Which of 14 crystals of space group Pa-3 has a mean nearest-neighbour distance of 2.5100 Å, within 0.0500 Å? We answer this by calculating the mean nearest-neighbour distance of one candidate after another with MACE-MPA-0 in MACE. The mean atomic mass of each candidate is already known and is listed below.

| candidate | mean atomic mass (u) |
|---|---|
| ZrS2O6 | 27.9 |
| HfTe2 | 144.6 |
| OsS2 | 84.8 |
| RuS2 | 55.1 |
| PtSb2 | 146.2 |
| FeSe2 | 71.3 |
| TiO2 | 26.6 |
| SnO2 | 50.2 |
| PdAs2 | 85.4 |
| P2C | 24.7 |
| NbAs2 | 80.9 |
| SnS2O6 | 31.0 |
| SnSe2O6 | 41.4 |
| VTe2 | 102.0 |

Earlier results for crystals of space group Pa-3 show that those with a higher mean atomic mass mostly have a larger mean nearest-neighbour distance. This guides the choice of candidates. The calculation begins with SnSe2O6 and yields 1.7741 Å. Being below the target, the result calls for a higher mean atomic mass. The next candidate, PdAs2 at 85.4 u, gives 2.4800 Å. This crystal meets the target, and no further candidates are examined.